Which of these 11 films with (10-10) faces has an ionisation energy of 5.337 eV, to within 0.100 eV? To find out, we calculate the ionisation energy for one candidate at a time, using HSE06 in the unnamed code. These calculations did not relax the structures themselves. The structures had already been relaxed with PBEsol.

For each candidate, the band gap is already known from earlier calculations. The table that follows lists them.

| candidate | crystal structure | film | band gap (eV) |
|---|---|---|---|
| ScGaN2(10-10) | R-3m | 5.4 Å | 1.78 |
| Al4As3P(10-10) | – | 14 Å, P at the surface | 2.24 |
| Sc2InN3(10-10) | P-3m1 | 14.0 Å | 0.83 |
| Sr3P2(10-10) | P-3m1 | 13.2 Å | 0.37 |
| ScInN2(10-10) | R-3m | 3.8 Å | 1.24 |
| SiC(10-10) | wurtzite | 13.3 Å, H-capped | 3.54 |
| Al4SbAs3(10-10) | – | 14 Å, Sb at the surface | 1.20 |
| Al4As3N(10-10) | – | 14 Å, N at the surface | 1.63 |
| AlAs(10-10) | – | 14 Å, As at the surface | 2.11 |
| ZnSnF6(10-10) | R-3 | 7.6 Å | 4.29 |
| CdO(10-10) | wurtzite | 15.7 Å | 1.18 |

Let us use what is already known about films with (10-10) faces. For these crystals, earlier results show that a larger band gap mostly comes with a higher ionisation energy, and this helps us decide which candidate to try.

We begin the search with ZnSnF6(10-10). The result is 10.054 eV.

Since the value exceeds the target, the next candidate should have a smaller band gap. The calculation for CdO(10-10), whose band gap is 1.18 eV, gives 6.370 eV.

To bring the value down, a crystal with a smaller band gap is needed. Sr3P2(10-10), with a band gap of 0.37 eV, gives 3.657 eV.

From a straight line through the two most recent results, we aim for a band gap of about 0.87 eV. The nearest candidate left is Sc2InN3(10-10), at 0.83 eV, and the calculation gives 4.007 eV.

Here the search stops without a result. If we follow the rule that guided it and look at the values gathered so far, the band gap we are after should be between 0.83 eV and 1.18 eV. No untried candidate sits inside those bounds. Of all the crystals we computed in four runs, CdO(10-10) came closest, with a value of 6.370 eV.